## Finding the biaxial strain in the (0001) plane that gives MgZn3O4 (P3m1) a desired strain normal to the plane

For MgZn3O4 (P3m1), the biaxial strain in the (0001) plane is sought at which its strain normal to the plane comes to -2.225 %, within 0.200 %, by means of PET-OMAD-S calculations performed with UPET 0.3.1. Calculations are available only at -2, -1, +1 and +2 %, so the answer can be given only in terms of these settings.

The first run, at +1 %, gives -1.066 %.

The value obtained so far is too high, and since a crystal that is stretched in a plane usually gets thinner across it, the next run was placed at +2 %, which gave -2.254 %.

No further calculation is required, as this result already lies within the tolerance.